Which of 10 crystals of three elements has a mean nearest-neighbour distance of 2.132 Å, within 0.030 Å? We calculated the mean nearest-neighbour distance one candidate at a time with MACE-MPA-0 in MACE 0.3.16.

The table gives the known mean atomic mass of every candidate.

```
candidate     structure  mean atomic mass (u)
MnNiSb     half-Heusler                  78.5
SrEu3O4           Pm-3m                  75.9
Ge2SnS3            C2/m                  60.0
Pb6SeS5           P-3m1                 123.5
PdSbSe            P2_13                 102.4
Ge2PbTe3           Immm                 122.5
TiNbN2             R-3m                  42.2
Mg4Ta2S9          P-3c1                  49.8
In2PN             P-4m2                  68.7
Sc4AlN5            I4/m                  27.7
```

Among crystals of three elements, a higher mean atomic mass has mostly gone with a larger mean nearest-neighbour distance in earlier results, and this guides which candidate to try. For Ge2PbTe3, the first candidate, the mean nearest-neighbour distance is 3.030 Å. The result exceeds the target, so the next choice was TiNbN2, with its lower mean atomic mass of 42.2 u. It gives 2.139 Å. This lies within the tolerance around the target of 2.132 Å, so this crystal is the one sought, found after two runs.